A crystal with a product of resistivity and mean free path of 8.26 ×10⁻¹⁶ Ω m², within 0.40 ×10⁻¹⁶ Ω m², was searched for among 10 crystals of space group I4/mmm that contain gold. To this end, the product of resistivity and mean free path was computed with the unnamed plane-wave code, using r2SCAN, for one candidate at a time.

Earlier calculations provide the volume per atom for every candidate. These values are given below.

| candidate | volume per atom (Å³) |
|---|---|
| Au3Pd | 16.823 |
| Cu2AgAu | 14.448 |
| AgAu3 | 17.458 |
| Ag3Au | 17.324 |
| LaAu2Ge2 | 20.945 |
| InCuAu2 | 16.970 |
| NbAu2 | 17.460 |
| HfAu2 | 18.346 |
| TaAu2 | 17.288 |
| YAu2 | 20.867 |

Candidates were selected with the help of earlier results for crystals of space group I4/mmm that contain gold, which show that a larger volume per atom mostly coincides with a larger product of resistivity and mean free path. The first candidate was NbAu2, for which a product of resistivity and mean free path of 13.22 ×10⁻¹⁶ Ω m² was obtained. The result lay above the target. Accordingly, a candidate with a smaller volume per atom was selected, namely Cu2AgAu (14.448 Å³), which gave 8.29 ×10⁻¹⁶ Ω m². Agreement within the tolerance was thereby obtained, and the search among the crystals was ended after two runs.